Aim: to find which of 14 films with (11-20) faces has an ionisation energy of 5.46 eV, within 0.20 eV. The ionisation energy is calculated with WC in SIESTA 5.4.2, one candidate at a time.

The candidates and their band gap, as obtained in earlier calculations, are set out below.

```json
[
  {"candidate": "CdZnS2(11-20)", "crystal structure": "P3m1", "film": "5.9 Å", "band gap (eV)": 2.54},
  {"candidate": "AgInTe2(11-20)", "crystal structure": "R3m", "film": "4.7 Å", "band gap (eV)": 1.57},
  {"candidate": "SrCuSb(11-20)", "crystal structure": "P6_3/mmc", "film": "6.7 Å", "band gap (eV)": 0.26},
  {"candidate": "LuScBiSb(11-20)", "crystal structure": "R3m", "film": "4.3 Å", "band gap (eV)": 0.39},
  {"candidate": "CsBiHF5(11-20)", "crystal structure": "–", "film": "8 Å, H at the surface", "band gap (eV)": 3.24},
  {"candidate": "GaInAsP(11-20)", "crystal structure": "R3m", "film": "8.1 Å", "band gap (eV)": 1.21},
  {"candidate": "Mg2Zn2SeS3(11-20)", "crystal structure": "P3m1", "film": "9.8 Å", "band gap (eV)": 2.66},
  {"candidate": "MgSnN2(11-20)", "crystal structure": "P-6m2", "film": "3.7 Å", "band gap (eV)": 0.37},
  {"candidate": "LuF3(11-20)", "crystal structure": "P-3m1", "film": "5.8 Å", "band gap (eV)": 6.46},
  {"candidate": "In2SbAs(11-20)", "crystal structure": "R3m", "film": "4.4 Å", "band gap (eV)": 1.35},
  {"candidate": "Ge4SnTe4S(11-20)", "crystal structure": "R3m", "film": "4.2 Å", "band gap (eV)": 0.76},
  {"candidate": "In2PN(11-20)", "crystal structure": "P3m1", "film": "3.9 Å", "band gap (eV)": 1.73},
  {"candidate": "SnPbSeS(11-20)", "crystal structure": "R3m", "film": "10.5 Å", "band gap (eV)": 0.42},
  {"candidate": "CsBiF6(11-20)", "crystal structure": "–", "film": "8 Å, F at the surface", "band gap (eV)": 2.60}
]
```

Earlier work on films with (11-20) faces shows that a larger band gap is mostly found together with a higher ionisation energy, and this is used to direct the search. The first candidate is LuScBiSb(11-20), and its ionisation energy comes out at 4.21 eV. The result falls short of the target. The next candidate therefore has a larger band gap: In2PN(11-20) (1.73 eV), which gives 5.40 eV. This is the crystal that was sought, and the search ends.